## Searching crystals of two elements for one with the wanted longitudinal speed of sound

I went looking among 11 crystals of two elements for one with a longitudinal speed of sound of 2.2 km/s (tolerance 0.1 km/s), running VASP 6.6.1 with PBEsol on one candidate after another. From earlier calculations, the volume per atom of each candidate is already known:

| candidate | volume per atom (Å³) |
|---|---|
| PdSi2 (I4/mcm) | 14.67 |
| ZrNi (Cmcm) | 16.16 |
| Ta2Co (I4/mcm) | 15.05 |
| ZrPd3 (Cu3Au type) | 15.63 |
| GaAs (R-3m) | 23.02 |
| TaAs (NiAs type) | 16.98 |
| Ni7Si4 (P-6m2) | 11.15 |
| TiH2 (I4/mmm) | 6.96 |
| Hf3N4 (Fd-3m) | 12.95 |
| ZrZn2 (cubic Laves) | 16.11 |
| RbI (rock salt) | 48.63 |

From what we already know about crystals of two elements, a lower longitudinal speed of sound usually comes with a larger volume per atom. That guided the next pick. The first crystal I calculated was Ni7Si4, which gave 6.5 km/s. The result exceeded the target, and a candidate with a larger volume per atom was chosen, RbI at 48.63 Å³. This gave 2.2 km/s. That makes this the crystal I was after, matching 2.2 km/s closely enough.